Here the question is at which pressure the density of SnS2 (CdI2 type) comes to 4.56 g/cm³ (within 0.01 g/cm³). Calculations with PBE+D3(BJ) in ABINIT provide the answer. Runs are available at 0, 0.5, 1 and 1.5 GPa and at no other settings.

Our first calculation was done at 0 GPa. It yields 4.49 g/cm³. The value so far is too low. Since pressure raises the density, the next run moved to 1 GPa, which gave 4.63 g/cm³. Following a straight line through the two most recent runs, we expect the target around 0.50 GPa. At 0.5 GPa, the nearest available setting, we obtain 4.56 g/cm³. This meets the target: at 0.5 GPa, the result is 4.56 g/cm³, after three runs in total.

The table below lists all of the runs described above, in the order in which they were carried out.

| pressure (GPa) | density (g/cm³) |
|---|---|
| 0 | 4.49 |
| 1 | 4.63 |
| 0.5 | 4.56 |